The target is a formation energy of -1.113 eV/atom with a tolerance of 0.050 eV/atom, among 13 crystals of space group Cm. Calculations use PBE+D3(BJ) in VASP, one candidate at a time. The table lists the volume per atom of each candidate, taken from earlier calculations.

| candidate | volume per atom (Å³) |
|---|---|
| Hf4TeSe3S4 | 23.95 |
| Pt4Sn4Te3Se5S8 | 22.01 |
| In4As3P | 27.80 |
| Hf3Se2S4 | 22.46 |
| ScB7N8 | 9.41 |
| HgPBr | 28.54 |
| Zr2TiSe5S | 22.68 |
| AlB5PN5 | 11.91 |
| Ga4Te2SeS | 26.42 |
| GeSnSb4Te8 | 31.00 |
| InBi2SbSe6 | 27.07 |
| Mo4Se3S5 | 18.15 |
| NbCrS4 | 16.86 |

The choice follows a trend from earlier results for crystals of space group Cm: where the volume per atom is larger, the formation energy is mostly higher as well.

For In4As3P, the first candidate, the calculated formation energy is -0.173 eV/atom. The result lies above the target. A crystal with a smaller volume per atom comes next, NbCrS4 (16.86 Å³), and gives -0.956 eV/atom. Since the value exceeds the target, we pick AlB5PN5, with a smaller volume per atom of 11.91 Å³. Its result is -0.911 eV/atom. AlB5PN5 goes against the rule of thumb, since its result lies further from the target. The volume per atom alone does not decide the outcome. To bring the value down, the next choice has a smaller volume per atom: ScB7N8, with 9.41 Å³, giving -1.117 eV/atom. This crystal is the one that was looked for, so the search ends after four runs.